Calculations with PBEsol in VASP are used to find the biaxial strain in its plane that brings the work function of NbMoTe4 (single layer) to 5.082 eV, within 0.006 eV. Calculations are available only at the following settings: 0, +1, +2 and +4 %.

At 0 %, the first run yields 5.027 eV.

Because the first setting lay at the limit of the range and the value came out too low, only one side is left to search. The run at +1 % gives 5.082 eV. The result meets the target of 5.082 eV within the tolerance, so no further run is needed. The search took two runs.